Finding the strain along [001] under uniaxial stress that gives Nb2AsP (Cm) a chosen transverse strain

PBEsol calculations in GPAW are used to find the strain along [001] under uniaxial stress at which the transverse strain of Nb2AsP (Cm) equals -0.700 % to within 0.070 %. Runs are available at -2, -1, +1 and +2 % and at no other settings.

A first calculation at -2 % returns 0.694 %. The value obtained so far is too high. Since a crystal that is stretched in one direction usually shrinks across it, the next run uses -1 %, which gives 0.345 %. Drawing a straight line through the last two points puts the target near +2.0 %. We run the closest available setting, +2 %, and obtain -0.659 %. That is within the tolerance, and the search stops here, after three runs in total.